## Thickness of a film with (100) faces as a means of setting the ionisation energy of SiO2 (rutile)

For SiO2 (rutile), the question is which thickness of a film with (100) faces brings the ionisation energy to 9.12 eV, within 0.01 eV. This is answered by calculations with LDA in CP2K 2026.2. Runs are limited to 6.4, 8.5, 10.6 and 12.7 Å, and no intermediate settings are available.

We begin at 6.4 Å, which gives 9.21 eV. At the extreme setting used first, the value was too high. Settings on one side are therefore the only ones left, and 10.6 Å was tried next. It gave 9.06 eV.

As the target lies between what was found at 6.4 Å and at 10.6 Å, the search continues at 8.5 Å, which gives 9.13 eV. The result of 9.13 eV at 8.5 Å is within the tolerance, which completes the search after three runs.

A summary of these runs, in the order in which they were performed, is given in the following table.

| thickness (Å) | ionisation energy (eV) |
|---|---|
| 6.4 | 9.21 |
| 10.6 | 9.06 |
| 8.5 | 9.13 |